How the strain along [001] under uniaxial stress controls the density of Ca3SbN (Pm-3m)

In this exercise we ask at which strain along [001] under uniaxial stress the density of Ca3SbN (Pm-3m) reaches 3.739 g/cm³, within 0.006 g/cm³. We answer the question with PBEsol calculations in VASP 6.6.1. For this task, the runs have been set up at 0, +1.2, +2.4 and +3.6 % and at no other settings.

At 0 %, where we start, the calculation gives 3.819 g/cm³. Since the value is too high and stretching a crystal usually lowers its density, there is no need to test settings on the other side. The next run, at +2.4 %, produces 3.757 g/cm³. The linear estimate based on the last two runs is about +3.1 %. Since +3.6 % is the nearest setting we have, we run there and find 3.727 g/cm³. Although the target of 3.739 g/cm³ lies between the results for +2.4 % and +3.6 %, which are neighbours among the available settings, neither result is close enough to count. The best we can report is +3.6 %, giving 3.727 g/cm³. Interpolating linearly between the two results suggests that the target would be reached at about +3.1 %.